Calculations with PBEsol in VASP 6.6.1, done one candidate at a time, are used to find which of 9 crystals of two elements has an effective hole mass of 1.01 mₑ within 0.05 mₑ. Each candidate's band gap, taken from earlier calculations, is shown in the following table.

```
candidate  structure  band gap (eV)
MgTe          P6_3mc           2.36
SrO2            Cmcm           2.52
Li3As          Fm-3m           1.17
Li2S3         Cmc2_1           1.41
KN3           P4/mmm           3.54
SiO2        P4_2/mnm           5.32
Nb3N5           Cmcm           0.70
Lu2Te3          R-3c           0.83
Sn3O4       P4_2/mbc           1.34
```

In earlier results for crystals of two elements, crystals whose band gap is larger mostly had a larger effective hole mass. The search follows this rule within the family.

A first calculation, for Nb3N5, yields 0.55 mₑ.

The value is below the target. A candidate with a larger band gap, Li2S3 at 1.41 eV, gives 1.14 mₑ.

Joining the two latest results by a straight line points to a band gap of roughly 1.25 eV. Li3As, with 1.17 eV, is nearest among those left and yields 0.34 mₑ.

With the result too low, Sn3O4 is chosen for its larger band gap of 1.34 eV. It returns 1.02 mₑ.

This is the crystal the search was looking for, found after four runs.